Screening crystals that contain germanium for one particular maximum zone-centre phonon frequency without LO shift

The task is to find, among 12 crystals that contain germanium, one with a maximum zone-centre phonon frequency without LO shift of 780 cm⁻¹, give or take 20 cm⁻¹. Each candidate is calculated in turn with PET-OMAD-S in UPET 0.3.1. Before any calculation, the mean atomic mass of every candidate is at hand:

```
candidate   structure  mean atomic mass (u)
LiPd2Ge       Heusler                  73.1
Ge2SnN4          Imma                  45.7
GeSn2Pb          P3m1                 129.3
Ge3SnS4            Cm                  58.1
Si5Ge4Sn3        P3m1                  65.6
GeSn4C3          Amm2                  72.9
Ti2Pt2SiGe      P-4m2                  97.8
Sc2GeTe4        I-4m2                  96.1
ZrGeN2          P-6m2                  48.0
TaWGe            P3m1                 145.8
La3GeI5           P-1                 124.9
NbSiGeC          P3m1                  51.4
```

Earlier results for crystals that contain germanium show a pattern. Those with a higher mean atomic mass mostly have a lower maximum zone-centre phonon frequency without LO shift. That helps steer the search.

1. We start with GeSn2Pb. The calculation gives 198 cm⁻¹.
2. This is below the target. A candidate with a lower mean atomic mass should help, and Ge2SnN4 has one, at 45.7 u. Its result is 770 cm⁻¹.

This crystal matches 780 cm⁻¹ closely enough. The search is over.